# Finding the number of layers that gives AuBr (P4_2/ncm) a target minimum direct gap

We look for the number of layers that brings the minimum direct gap of AuBr (P4_2/ncm) to 1.74 eV, allowing a deviation of 0.03 eV. Each run uses LDA in GPAW 26.7.0 with local orbitals. These calculations use structures that had already been relaxed with r2SCAN+D3(BJ). The available settings are 1, 2, 3 and 4 layers, and no other values can be run.

The search begins with a run at 3 layers, which gives 1.58 eV. Since the result is too low and one point alone does not give a direction, a second run follows at 1 layer. The result is 2.11 eV.

The results at 1 layer and 3 layers enclose the target. A run at 2 layers, in between, gives 1.74 eV. That result is close enough to 1.74 eV, and the search stops after three runs.